# Search over biaxial strain in the (001) plane for a target band gap in GeSnTeSe (Pm)

The question was at which biaxial strain in the (001) plane the band gap of GeSnTeSe (Pm) reaches 0.34 eV, within 0.03 eV. We answered it with LDA calculations in GPAW 26.7.0. We did not relax the structures again. They had been relaxed earlier with r2SCAN+rVV10. Runs were only possible at -3, 0, +1.5 and +3 %.

We started at +3 %, which gave 0.63 eV. After the first run at the end of the range gave too high a value, the only settings left were on one side of it. We ran 0 % next. The result was 0.34 eV. That result met the target of 0.34 eV, and no further runs were made.